Among 10 crystals that contain nickel, we looked for a crystal with a density of 10.04 g/cm³, within 0.10 g/cm³. Each candidate was calculated separately with PBEsol in Quantum ESPRESSO 7.5.

The mean atomic mass of each candidate was already known and is listed below.

```
candidate           mean atomic mass (u)
NiHg4 (Im-3m)                     172.21
Ni2MoSn (Heusler)                  83.01
NbV5Ni2 (P-4m2)                    58.13
GaNi2Sb (Pmn2_1)                   77.22
CoNiCu (I4mm)                      60.39
NiCu3 (Pmm2)                       62.33
NiRuGe4 (R-3m)                     75.05
HfNiRuSi2 (I-4m2)                  78.88
NiPdSi2 (Pmc2_1)                   55.32
Mn2NiPtSb2 (P-62m)                101.19
```

The choice of the next candidate followed earlier results for crystals that contain nickel, in which a higher mean atomic mass was mostly accompanied by a higher density. The calculation for the first candidate, NiPdSi2, gave 6.97 g/cm³. Since the value was too low, the next candidate had a higher mean atomic mass. This was Mn2NiPtSb2, with a mean atomic mass of 101.19 u, and it gave 10.03 g/cm³. This crystal met the requirement, and no further candidates were checked.